The question here is at which biaxial strain in the (001) plane the volume per atom of FeS2 (Pnnm) comes to 12.61 Å³, to within 0.03 Å³. Calculations with LDA in VASP are used to find it. The settings open to us are limited to -1, 0, +1 and +2 %, so only these can be considered.

The first run, at 0 %, gives 12.80 Å³.

The result is too high. Physics helps with the next choice here: stretching a crystal usually gives it more volume. Following this, we move to −1 %, which gives 12.61 Å³.

With this, the target of 12.61 Å³ is met within the tolerance, and we stop.